Screening of films with (111) faces for a set work function

Which of 10 films with (111) faces has a work function of 3.81 eV, within 0.06 eV? The work function is calculated with PBE in SIESTA, one candidate at a time.

Each candidate's mean nearest-neighbour distance, known from earlier calculations, is given in the following table.

```
candidate      crystal structure                     film  mean nearest-neighbour distance (Å)
Y2In3Pd3(111)                  –  11 Å, Pd at the surface                                2.878
Ti4Ni3W2(111)                  –   10 Å, W at the surface                                2.447
Ni(111)                      fcc                   10.2 Å                                2.469
AlInCu6(111)                   –   8 Å, In at the surface                                2.580
Al(111)                      fcc                   14.0 Å                                2.848
In2Pt(111)          antifluorite                    7.5 Å                                2.814
AlCu3(111)                     –   8 Å, Al at the surface                                2.587
NiSi2(111)              fluorite                    9.4 Å                                2.338
Nb3Sn(111)            Cu3Au type                    9.6 Å                                2.875
Sr3Ca(111)                     –  14 Å, Ca at the surface                                3.948
```

Guiding the choice here is a trend from earlier results for films with (111) faces, in which a larger mean nearest-neighbour distance mostly comes with a smaller work function.

The first candidate is Ti4Ni3W2(111), with a work function of 4.36 eV. Since the result is too high, AlCu3(111) is chosen for its larger mean nearest-neighbour distance (2.587 Å). It gives 4.58 eV. Contrary to the rule of thumb, the value for AlCu3(111) is further from the target, so more than mean nearest-neighbour distance matters. The search proceeds. Y2In3Pd3(111) follows, as its mean nearest-neighbour distance of 2.878 Å is larger and the last result was too high. The result is 3.00 eV. A straight line through the last two results puts the target at a mean nearest-neighbour distance of about 2.729 Å. Of those left, In2Pt(111) comes nearest (2.814 Å), and it gives 3.92 eV. Too high. Next comes Al(111), whose mean nearest-neighbour distance is larger at 2.848 Å, and it gives 3.81 eV. This matches the target of 3.81 eV within the tolerance, and after five runs the crystal sought has been found.